## Finding the biaxial strain in the (001) plane that gives ZrRu (CsCl type) its target c-axis Drude plasma energy

For ZrRu (CsCl type), we are looking for the biaxial strain in the (001) plane that gives a c-axis Drude plasma energy of 5.0 eV within 0.1 eV. Each run is a PBE calculation in VASP. Runs are only possible at -3, -1.5, +1.5 and +3 %.

The first run, at +3 %, gives 4.5 eV. A value that is too low from the very end of the range narrows things down to one side. Our next run therefore used -1.5 %, and it returned 4.7 eV. Right direction, not far enough yet. Going on to -3 %, we get 5.0 eV. We are now within the tolerance of the target, so no further runs are needed. In total the search took three runs.